# The mean nearest-neighbour distance of NaLaZr2O6 (Pmma) and the biaxial strain in the (010) plane needed to hit the target

The question was what biaxial strain in the (010) plane brings the mean nearest-neighbour distance of NaLaZr2O6 (Pmma) to 2.162 Å, give or take 0.002 Å. I searched for the answer with PBE in Quantum ESPRESSO 7.5. The settings available to me are 0, +1.2, +2.4 and +3.6 %, and nothing in between.

At 0 %, the first result was 2.151 Å. The last result was too low, and since stretching a crystal usually moves its atoms apart, +1.2 % was the sensible next setting. That run gave 2.161 Å. That falls within the tolerance, so I did not need further runs. It took two runs in all.